## Finding the shear strain between [001] and [110] at which NiSi2 (fluorite) reaches the wanted minimum optical phonon frequency

My goal was a minimum optical phonon frequency of 293.9 cm⁻¹ for NiSi2 (fluorite), within 0.9 cm⁻¹, by adjusting the shear strain between [001] and [110]. I did the calculations in UPET 0.3.1 at the PET-OMAD-S level. Runs are possible only at 0, +1.5, +3 and +4.5 %.

At 0 %, the first result was 312.6 cm⁻¹. The value from my first run was too high, and that run had used the last setting available in that direction. That left one side only, so I tried +1.5 % and got 307.0 cm⁻¹. A straight line through the last two runs reaches the target at about +5.0 %. The nearest setting I could use was +4.5 %, and it gave 294.0 cm⁻¹. This meets the target of 293.9 cm⁻¹ within the tolerance, and I ended the search after three runs.